Calculations with PBEsol in the unnamed code are used to determine the pressure at which the mean nearest-neighbour distance of Ti4Al3CoCu8 (P4/mmm) equals 2.5176 Å, within 0.0040 Å. Runs can be performed at 0, 4, 8, 12 and 16 GPa, and at no other setting.

The search starts at 0 GPa, with a result of 2.5392 Å. It is known that pressure usually brings the atoms closer together. As the value was too high, the search moved to 4 GPa, and the result was 2.5170 Å. The deviation from the target is within the tolerance. The search therefore ends. By interpolation between the runs, the value 2.5176 Å corresponds to about 3.89 GPa.